For LaLuO3 (P2_1/m), the question is which biaxial strain in the (001) plane yields a band gap of 4.02 eV within 0.01 eV. Calculations with PBEsol, carried out in VASP 6.6.1, provide the answer. It should be kept in mind that the calculations were restricted to -1, 0, +1 and +2 %.

The first run, at 0 %, gives 3.91 eV.
Being below the target, this result calls for a second run to fix the direction. At -1 %, the value is 3.81 eV.
From a linear estimate based on the last two runs, the target should lie near +1.1 %. A run at the nearest available setting, +1 %, gives 3.97 eV.
Fitting a straight line to the last two results gives an estimate of about +1.6 %. The nearest available choice is +2 %, where the calculation returns 4.01 eV.
The value falls within the tolerance, and the search stops here, having used four runs.